Search among 11 crystals of space group Cc for a formation energy of -1.124 eV/atom, within 0.070 eV/atom. Each candidate is calculated separately with PBEsol, using VASP. From earlier calculations, the volume per atom of every candidate is known. The values are:

| candidate | volume per atom (Å³) |
|---|---|
| GaBTeO2 | 14.88 |
| Sc2Al2GaSb5 | 31.16 |
| ScBiO3 | 13.51 |
| GeCO4 | 11.05 |
| GaInSb2 | 31.57 |
| AlInAsP | 23.98 |
| TaNb2P3 | 15.51 |
| SnCO4 | 11.99 |
| AlIn2As3 | 26.27 |
| SiCO4 | 10.46 |
| Cu2GeS3 | 17.94 |

In earlier results for crystals of space group Cc, the volume per atom and the formation energy mostly rise together: a larger volume per atom, a higher formation energy. This trend guides the search among the candidates.

1. The first candidate is GaInSb2. Its formation energy comes out at -0.065 eV/atom.
2. The value is above the target. The next candidate, Cu2GeS3, has a smaller volume per atom of 17.94 Å³ and yields -0.368 eV/atom.
3. The last result is too high, so the next candidate has a smaller volume per atom: SiCO4, with 10.46 Å³. It gives -1.901 eV/atom.
4. From the last two results, a straight line places the target near a volume per atom of 14.25 Å³. Nearest among those left: GaBTeO2 (14.88 Å³). Result: -1.202 eV/atom.
5. A straight line through the last two results puts the target at a volume per atom of about 15.37 Å³. Of the remaining candidates, TaNb2P3 comes nearest (15.51 Å³). It gives -1.079 eV/atom.

This crystal meets the target -1.124 eV/atom within the tolerance, so it is the one sought. The search ends after five runs.